The question is at which share of Pb replaced by Na the lattice parameter a of PbSe (rock salt) reaches 6.1903 Å, within 0.0030 Å. Calculations with CHGNet 0.3.0 in the chgnet package answer it. Runs are available only at the following settings: 0, 3.7, 6.25 and 12.5 %.

Run one is at 0 %. It gives 6.2174 Å. The first setting tried was the outermost one available. The value it produced was too high. Only one direction is left open. The next run uses 6.25 % and returns 6.1890 Å. The tolerance is met. The search is complete after two runs. By interpolation, the value of 6.1903 Å lies at about 5.96 %.